**Search among crystals that contain antimony for a crystal with a set shear modulus**

Among 10 crystals that contain antimony, a crystal with a shear modulus of 28.64 GPa, within 0.90 GPa, is sought. Candidates are calculated one after the other with PET-MAD-S 1.6 in UPET.

The volume per atom of each candidate, as known from earlier calculations, is listed in the following table.

<table>
<tr><th>candidate</th><th>structure</th><th>volume per atom (Å³)</th></tr>
<tr><td>Al3Sb2As</td><td>P3m1</td><td>27.289</td></tr>
<tr><td>Ga10SbAs2P7</td><td>Pm</td><td>21.507</td></tr>
<tr><td>In5SbP4</td><td>Imm2</td><td>27.327</td></tr>
<tr><td>Al5InSb6</td><td>Pmm2</td><td>30.369</td></tr>
<tr><td>MgAuSb</td><td>half-Heusler</td><td>22.705</td></tr>
<tr><td>Ga5In3Sb8</td><td>P3m1</td><td>31.197</td></tr>
<tr><td>In4Sb3P</td><td>P-4m2</td><td>32.433</td></tr>
<tr><td>In2SbP</td><td>R3m</td><td>30.111</td></tr>
<tr><td>Ga4CdSb4Se</td><td>R3m</td><td>28.923</td></tr>
<tr><td>AlBSbAs</td><td>Pmm2</td><td>20.629</td></tr>
</table>

The selection is guided by a trend seen in earlier results for crystals that contain antimony: where the volume per atom is larger, the shear modulus is mostly lower.

1. A first calculation was made for Ga5In3Sb8, giving 25.80 GPa.
2. Since the result was too low, Al5InSb6 was chosen next for its smaller volume per atom of 30.369 Å³. A value of 25.04 GPa was obtained.
3. Contrary to the rule of thumb, Al5InSb6 gave a value further from the target, which shows that the volume per atom does not decide the matter alone. The search was then continued. To bring the result up, a candidate with a smaller volume per atom is needed. The next calculation is for In5SbP4, with a volume per atom of 27.327 Å³, and gives 27.83 GPa.

The target of 28.64 GPa is met by this crystal, so the search is ended here.